At which share of As replaced by Sb does the volume per atom of AlAs (zinc blende) come to 26.05 Å³, to within 0.30 Å³? Calculations with PBEsol in Quantum ESPRESSO 7.5 are used to answer this. Calculations are available only at the following settings: 0, 25, 50, 75 and 100 %.

A first calculation at 25 % returns 24.37 Å³.

Being too low, this value calls for a second run, since the direction cannot be inferred from one point. At 50 % the result is 25.89 Å³.

The result is within the tolerance, so no further run is needed. In total, two runs were made.